**Finding the right share of Mg replaced by Ag for a chosen density in LaMg3 (Fm-3m)**

The goal is a density of 5.129 g/cm³ for LaMg3 (Fm-3m), give or take 0.300 g/cm³. The question is what share of Mg replaced by Ag gets there. We use PET-OMAD-S calculations in UPET 0.3.1 to find out. Runs were possible at a fixed set of settings only. These were 0, 33.3, 66.7 and 100 %.

A first calculation at 66.7 % gives 6.745 g/cm³. That is too high. One run does not show which way to go, so we try 33.3 %. It gives 5.189 g/cm³. That meets the target of 5.129 g/cm³, so the search is over.